To find a crystal among 12 crystals that contain copper whose band gap equals 0.975 eV within 0.050 eV, we calculated the band gap candidate by candidate using PBEsol in GPAW. The crystal structures used in these calculations had been relaxed beforehand with HSE06. The table below gives the known mean atomic mass for every candidate.

| candidate | mean atomic mass (u) |
|---|---|
| Cu2HgSiTeSeS2 (Cm) | 78.31 |
| ZnCu2SiS4 (Pmn2_1) | 43.60 |
| CdCu2SiS4 (Pmn2_1) | 49.48 |
| AlCuTe2 (Pmn2_1) | 86.43 |
| AlCuTe2 (P-4m2) | 86.43 |
| VCuO3 (R-3) | 32.50 |
| CdCuAgSiTe4 (I-4) | 102.79 |
| AlCuTe2 (I-42d) | 86.43 |
| MnCu2SiS4 (Pmn2_1) | 42.29 |
| AlGaCu2O4 (P2/m) | 35.97 |
| CuAgHgSiTe4 (I-4) | 113.81 |
| In2CuAgTe2Se2 (C2) | 101.77 |

The choice of candidates was guided by earlier results for crystals that contain copper, in which a higher mean atomic mass mostly goes together with a smaller band gap.

The first candidate, In2CuAgTe2Se2, gives a band gap of 0.000 eV. This is below the target, so we turned to a crystal with a lower mean atomic mass, namely ZnCu2SiS4 (43.60 u), which gives 1.201 eV. Going by a linear estimate through the last two results, the target lies at a mean atomic mass near 54.55 u. Among the remaining crystals, CdCu2SiS4 is closest with 49.48 u, and it gives 0.882 eV. With the aim of reaching 0.975 eV, the search was guided by a rule that, together with the values computed so far, narrows the mean atomic mass of the wanted crystal to between 43.60 u and 49.48 u. Since no candidate left untried has a mean atomic mass in this window, the search stops at this point. In three runs, the nearest value was 0.882 eV, found for CdCu2SiS4.